### Selecting from crystals with the wurtzite structure by c-axis lattice thermal conductivity at 300 K

Our target is a c-axis lattice thermal conductivity at 300 K of 42 W/(m K), with a tolerance of 10 W/(m K), somewhere among 9 crystals with the wurtzite structure. We calculate the candidates one by one with PET-MAD-S 1.6 in UPET 0.3.1.

Earlier calculations give the transverse speed of sound of each candidate, listed in the table below.

| candidate | transverse speed of sound (km/s) |
|---|---|
| SiC | 7.3 |
| ZnTe | 2.1 |
| MgO | 3.9 |
| SiGe | 3.5 |
| CdSe | 1.7 |
| ZnS | 2.8 |
| MgSe | 2.3 |
| ZnSe | 2.3 |
| AlN | 6.2 |

Earlier results for crystals with the wurtzite structure show that those with a higher transverse speed of sound mostly have a higher c-axis lattice thermal conductivity at 300 K. This guides which candidate to try next.

The first candidate is ZnSe, and its c-axis lattice thermal conductivity at 300 K comes out as 20 W/(m K).

Too low, so we choose a higher transverse speed of sound. The next candidate is ZnS (2.8 km/s), which gives 39 W/(m K).

That settles it after two runs: this crystal is the one we were looking for.